The effective hole mass across crystals of space group R3m and how to hit a target

Using GPAW 26.7.0 with r2SCAN+D3(BJ), we calculate the effective hole mass of 8 crystals of space group R3m one at a time until one comes within 0.040 mₑ of 0.697 mₑ. We used crystal structures relaxed earlier with PBE+D3(BJ).

Each candidate's band gap has been calculated before, and the values are gathered here.

```
candidate  band gap (eV)
GaS                  1.8
ZnSiN2               1.1
HgPbSe2              0.7
LiAsNF               1.8
HgPbS2               0.7
HgPbTe2              0.4
LiBiNF               1.7
BiSbTeSe2            0.6
```

For crystals of space group R3m, a larger band gap has mostly gone along with a larger effective hole mass in earlier results. That trend guides which candidate to try. The search opens with HgPbS2, and its effective hole mass is 0.481 mₑ. The value falls short, so we move to ZnSiN2, with a larger band gap of 1.1 eV, and obtain 0.677 mₑ. It therefore matches the target of 0.697 mₑ, and the search is complete.